# The lattice parameter a of crystals with the cubic perovskite structure and how to select by it

We want to find, among 8 crystals with the cubic perovskite structure, a crystal with a lattice parameter a of 6.3939 Å, allowing 0.0800 Å either way. The lattice parameter a is calculated one candidate after another with revPBE in VASP 6.6.1.

The mean atomic mass is already known for every candidate and is listed in the table below.

| candidate | mean atomic mass (u) |
|---|---|
| GdVH3 | 42 |
| KTaO3 | 54 |
| CsSnI3 | 126 |
| BaZrO3 | 55 |
| CsPbCl3 | 89 |
| CsCaF3 | 46 |
| KFeF3 | 30 |
| SrVO3 | 37 |

Among crystals with the cubic perovskite structure, earlier results show that a higher mean atomic mass mostly goes with a larger lattice parameter a. This trend helps us decide which candidate to try next.

1. We start with CsPbCl3, for which the calculation gives 5.8299 Å.
2. This is too low, so we turn to a crystal with a higher mean atomic mass: CsSnI3, whose mean atomic mass is 126 u. It gives 6.3878 Å.

The result meets the condition, so this is the crystal sought, found after two runs.